I wanted to find the biaxial strain in the (0001) plane at which Li6CS (P-6m2) has a volume per atom of 12.562 Å³, give or take 0.050 Å³, and used PBE in VASP to get there. My runs are limited to -1.5, 0, +1.5 and +3 %, with nothing in between.

At 0 % the first calculation gives 12.243 Å³. The current value is too low. I went to +1.5 % because stretching a crystal usually gives it more volume, and that run returned 12.592 Å³. This is close enough to 12.562 Å³, so no further runs were needed.